### On the strain along [110] under uniaxial stress at which TiN (rock salt) attains a set density

At which strain along [110] under uniaxial stress does the density of TiN (rock salt) come to 5.45 g/cm³, within 0.01 g/cm³? Calculations with PBE, run in VASP, are used to answer this. No settings other than -3.6, -2.4, -1.2 and 0 % are available for runs.

A first run at -1.2 % gives 5.38 g/cm³.

So far the result is too low. It is known that stretching a crystal usually lowers its density. The next setting was therefore -2.4 %, which gave 5.41 g/cm³.

A straight line through the two latest results meets the target at about -4.0 %. The setting -3.6 % is taken as nearest and gives 5.45 g/cm³.

This is within the tolerance of the target, and the search ends.